The question was which of 9 crystals that contain aluminium has a mean nearest-neighbour distance of 2.6673 Å, within 0.0200 Å. We calculated the mean nearest-neighbour distance for one candidate at a time with LDA in GPAW.

The table below gives the known mean atomic mass of each candidate.

\begin{tabular}{lrr}
\hline
candidate & structure & mean atomic mass (u) \\
\hline
AlAs & P4\_2/mnm & 51 \\
Al2PN & P-6m2 & 25 \\
CaAl2C2 & P-3m1 & 24 \\
AlAg3 & Fm-3m & 88 \\
Al2Ni & Immm & 38 \\
NbAl5 & R-3c & 38 \\
CsAlO2 & Fd-3m & 48 \\
Al2In4B2Sb3As5 & Pm & 80 \\
AlMo & P4/mmm & 61 \\
\hline
\end{tabular}

We used a trend from earlier results for crystals that contain aluminium: those with a higher mean atomic mass mostly have a larger mean nearest-neighbour distance.

A first calculation for CaAl2C2 gave 2.1580 Å.

The value was below the target. We moved to a higher mean atomic mass and took AlMo (61 u), which gave 2.6715 Å.

AlMo gave 2.6715 Å, which met the target. That was two runs in total.